Locating the share of S replaced by Se at which ZnS (zinc blende) reached the desired volume per atom

For ZnS (zinc blende), the aim was to find the share of S replaced by Se at which the volume per atom came to 22.846 Å³, to within 0.200 Å³. This was done by calculations with PBE, using VASP 6.6.1. Calculations could be performed at 0, 25, 50, 75 and 100 %, and at these settings alone.

The search began at 25 %, where the value came out at 20.998 Å³.

The value was too low. Since one run alone did not indicate the direction, a second one followed at 75 %, giving 22.714 Å³. This lay within the tolerance of the target, and the search ended there after two runs.